Selecting one of the crystals of space group P3m1 that contain arsenic by its mean nearest-neighbour distance

Calculations with MACE-MPA-0 in MACE are run on 13 crystals of space group P3m1 that contain arsenic, one after the other, until one has a mean nearest-neighbour distance of 2.56 Å within 0.01 Å.

The mean atomic mass of each candidate is already known. It is listed below.

| candidate | mean atomic mass (u) |
|---|---|
| Hg2AsCl | 127.89 |
| Al3Ga2BAs6 | 56.73 |
| VMnAsP | 52.94 |
| AlGaSb4As6 | 86.11 |
| AlGa3SbAs3 | 72.83 |
| Ga3As2N | 62.17 |
| Ga2InAsP2 | 65.19 |
| AlGa2As2P | 57.87 |
| AlGa5Sb3As3 | 80.47 |
| MgSiAs2 | 50.56 |
| MgCd2AsP | 71.00 |
| AlIn2Sb2As | 95.84 |
| Ga6AsP5 | 54.01 |

In earlier results for crystals of space group P3m1 that contain arsenic, mean atomic mass and mean nearest-neighbour distance mostly rise together. We pick candidates with this in mind.

1. The search begins with Ga2InAsP2. The calculated mean nearest-neighbour distance is 2.45 Å.
2. This is too low. A crystal with a higher mean atomic mass is next: AlGa5Sb3As3, with 80.47 u. It gives 2.54 Å.
3. Linear estimate: a mean atomic mass of about 83.87 u. Nearest candidate left: AlGaSb4As6, with 86.11 u. Result: 2.62 Å.

The search stopped after three runs. According to the results and the search rule, the wanted mean atomic mass lies between 80.47 u and 86.11 u. No untried candidate has a mean atomic mass in this range. The closest result was 2.54 Å, for AlGa5Sb3As3.